Calculations with MACE-MPA-0 in MACE were used to find the biaxial strain in the (0001) plane giving Ta2NbWC4 (P-6m2) a mean nearest-neighbour distance of 2.2343 Å, within 0.0010 Å. Only the settings -3, -2, -1 and 0 % were available for the runs.

At 0 %, the first run gave 2.2415 Å. Because stretching a crystal usually moves its atoms apart and the value so far was too high, the setting −2 % was tried next. It gave 2.2269 Å. A straight line through the last two runs reached the target at about −1.0 %. The nearest setting available, −1 %, gave 2.2340 Å. That met the target of 2.2343 Å within the tolerance, so the search stopped.